### Solution: tuning the mean nearest-neighbour distance of Co2Ni2Pd (R-3m) through the biaxial strain in the (0001) plane

I want the biaxial strain in the (0001) plane at which Co2Ni2Pd (R-3m) has a mean nearest-neighbour distance of 2.473 Å, to within 0.001 Å. To find it, I run SevenNet-l3i5 calculations in SevenNet. Only the following settings can be computed: -1, 0, +1 and +2 %.

Starting at 0 %, I get 2.478 Å.
With the value too high, I use the fact that stretching a crystal usually moves its atoms apart and pick -1 % next. This gives 2.473 Å.
Answer: -1 %. The value there, 2.473 Å, meets the target after two runs.